The pressure at which Cu3Pd3Sn2 (R-3m) reaches a target mean nearest-neighbour distance

At which pressure does the mean nearest-neighbour distance of Cu3Pd3Sn2 (R-3m) come to 2.607 Å? We accept results within 0.008 Å. The calculations use PBE in VASP 6.6.1. Only the following settings are possible for the runs: 0, 4, 8 and 16 GPa.

The first run is at 0 GPa. It gives 2.683 Å. The result was too high, so the setting had to change. From physics, pressure usually brings the atoms closer together. This points to 8 GPa, which gave 2.630 Å. The direction was right, but the step was too small. A run at 16 GPa, further along, gives 2.589 Å. Between 8 GPa and 16 GPa there is no other setting. The target of 2.607 Å lies between their results, but neither is within the tolerance. The closest is 16 GPa, with 2.589 Å. A linear estimate gives about 12.5 GPa.